Tuning the in-plane stress of ZnSnP2 (I-42d) by biaxial strain in the (001) plane

To pin down the biaxial strain in the (001) plane at which ZnSnP2 (I-42d) had an in-plane stress of 2.05 GPa, within 0.20 GPa, a series of r2SCAN runs was made in VASP 6.6.1. Only a fixed set of settings was available for the simulations: -2, -1, +1 and +2 %.

At -1 %, the starting point, the result was -1.21 GPa. The value so far was too low. Since more stretching needs more tensile stress, the next run used +2 %, which gave 2.16 GPa. With that, the target of 2.05 GPa was met, and the search stopped.